**Locating a wanted transverse speed of sound among crystals of the NiAs type**

This section seeks, among 13 crystals of the NiAs type, a crystal whose transverse speed of sound equals 3.73 km/s to within 0.20 km/s, with each candidate calculated in turn using PBEsol as implemented in Quantum ESPRESSO.

The table below gives the mean nearest-neighbour distance of the candidates, taken from earlier calculations.

| candidate | mean nearest-neighbour distance (Å) |
|---|---|
| RhTe | 2.71 |
| VAs | 2.48 |
| NiSb | 2.57 |
| AlAg | 2.77 |
| TiN | 2.10 |
| AlN | 2.04 |
| MgSe | 2.73 |
| SiC | 2.03 |
| PdSb | 2.74 |
| ZrN | 2.31 |
| TaN | 2.22 |
| PbS | 2.97 |
| TiAl | 2.83 |

Earlier results for crystals of the NiAs type show that those with a larger mean nearest-neighbour distance mostly have a lower transverse speed of sound, and this trend guides the choice of candidates. The first candidate is NiSb, and its transverse speed of sound is calculated to be 2.52 km/s. The result lies below the target, so the next candidate should have a smaller mean nearest-neighbour distance. This is ZrN, whose mean nearest-neighbour distance is 2.31 Å, and it yields 4.60 km/s. A linear estimate based on the last two results suggests a mean nearest-neighbour distance of about 2.42 Å. Of the remaining crystals, VAs (2.48 Å) lies nearest to this, and its result is 3.55 km/s. This crystal thus meets the target of 3.73 km/s, which concludes the search.